Task: among 11 crystals of space group R3m, find one with a maximum zone-centre phonon frequency without LO shift of 142 cm⁻¹, within 20 cm⁻¹. The maximum zone-centre phonon frequency without LO shift is calculated one candidate at a time with MACE-MPA-0 in MACE. Candidates and their bulk modulus, from earlier calculations:

| candidate | bulk modulus (GPa) |
|---|---|
| HfWGeC | 162.38 |
| SiGe3Sn6 | 47.95 |
| SiGe6Sn3 | 60.24 |
| Zn2TeSe | 48.66 |
| GeSb7 | 35.48 |
| MgSnN2 | 129.02 |
| InBSb2 | 38.96 |
| Al2Ga3Bi2P3 | 53.78 |
| CdSnTeS | 32.57 |
| ErTlTeSe | 33.68 |
| MgSiSeC | 48.34 |

The choice rests on earlier results for crystals of space group R3m. There, the maximum zone-centre phonon frequency without LO shift is mostly higher where the bulk modulus is higher.

1. Starting with SiGe6Sn3 gives 328 cm⁻¹.
2. The last result is above the target, so the search moves to a lower bulk modulus. CdSnTeS, with 32.57 GPa, gives 155 cm⁻¹.

The search ends here, after two runs. This crystal is the one sought.